At what biaxial strain in the (001) plane does the volume per atom of SiGe3 (Cm) come to 22.5 Å³, within 0.1 Å³? Calculations with PET-MAD-S 1.6 in UPET 0.3.1 provide the answer. Only a fixed set of settings could be run, namely -3, -1.5, 0, +1.5 and +3 %.

At 0 %, the first calculation yielded 22.1 Å³. It is known that stretching a crystal usually gives it more volume. Because the current value was too low, this pointed to +3 % as the next setting, and the run there gave 23.0 Å³. According to a linear estimate, the target lies at about +1.3 %. The run at +1.5 %, as close to this as the settings allow, gave 22.6 Å³. With this value inside the tolerance, I ended the search, having made three runs.